# Selection from crystals that contain hydrogen on the basis of effective electron mass

Which of 14 crystals that contain hydrogen has an effective electron mass of 2.4 mₑ, within 0.1 mₑ, was determined by calculating the effective electron mass of the candidates one by one with LDA in CP2K 2026.2. Prior to these calculations, all structures were relaxed at the HSE06+D3 level. Earlier calculations provide the minimum direct gap for every candidate. These values are given below.

```
candidate,structure,minimum direct gap (eV)
PH2C8SF3,P-1,1.83
H7C11N,P2_1/c,2.19
H2C5S2N2,P2_1/c,1.79
H15C14SO,P-1,0.88
HgH4C3NCl2,P-1,2.77
H27C17S,P-1,2.65
SnH9C3Cl,P2_1/m,4.94
H4SeCN2,Pmc2_1,2.85
PbH9C3Cl,P2_1/m,4.13
H3SeC4,P2_1/c,2.52
TeH27C17,P-1,2.13
H2C4NO,P2_1/c,3.20
HgH6C2,P2_1/c,4.20
H2C9S2I2N2,P-1,1.46
```

Candidates were selected with the help of earlier results for crystals that contain hydrogen, which show that a larger minimum direct gap mostly coincides with a smaller effective electron mass.

A value of 2.0 mₑ was obtained for the first candidate, H4SeCN2.

Since the value fell short of the target, H3SeC4, with a smaller minimum direct gap of 2.52 eV, was calculated next, yielding 2.4 mₑ.

This crystal is therefore the one that was sought, and the search was ended.